Our goal was a density of 9.52 g/cm³, within 0.07 g/cm³, for ZrHfPb2O6 (P4/mmm). The question was which pressure gave this, and we found out by calculation with PBE in Quantum ESPRESSO. We could only run calculations at 0, 4, 8 and 16 GPa, so we limited the search to these settings.

We began with a run at 0 GPa, which gave 8.90 g/cm³. At this point the value was too low. We knew that pressure raises the density, so we chose 8 GPa as the next setting, on the side that this pointed to. It gave 9.32 g/cm³. We had moved the right way but not far enough. The next run, further on at 16 GPa, gave 9.68 g/cm³. The search finished with no match. Between the neighbouring settings 8 GPa and 16 GPa the result passed through the target of 9.52 g/cm³, but neither run came within the tolerance. The closer of the two was 16 GPa, which gave 9.68 g/cm³. A straight line through both results reached the target at about 12.4 GPa.